# A target band gap among crystals that contain gallium

Which of 11 crystals that contain gallium has a band gap of 1.135 eV, within 0.200 eV? The band gap is calculated for one candidate at a time, with r2SCAN0 in the unnamed plane-wave code. All structures were first relaxed with PBEsol. The values were then calculated on these structures.

The mean atomic mass is already available for each candidate. It is shown in the table.

```
candidate     structure  mean atomic mass (u)
Al2Ga4Sb3P3          Pm                  65.9
LuAlGa2O6            R3                  43.7
Sc2GaInO6            R3                  37.0
Ga3In2As5           R3m                  81.3
GaInN2               Cm                  53.1
Ga2CuAgSe4          I-4                  78.3
ScAlGaInO6           R3                  35.2
ScGaCu2O4         P-3m1                  38.2
Al2GaInO6            R3                  33.5
Sc4Al2GaInN8       P2/m                  33.1
Sc4Ga3InN8         P2/m                  38.5
```

In crystals that contain gallium, the mean atomic mass and the band gap mostly move in opposite directions, as earlier results show. Those with a higher mean atomic mass thus tend to have a smaller band gap. This guided the search.

The search begins with Sc4Ga3InN8, which gives 2.861 eV.

The result is above the target. So the next candidate has a higher mean atomic mass: GaInN2, at 53.1 u. It gives 2.483 eV.

This exceeds the target. Al2Ga4Sb3P3 is chosen next, since its mean atomic mass of 65.9 u is higher. The result is 1.183 eV.

This crystal is the one sought. The search needed three runs in total.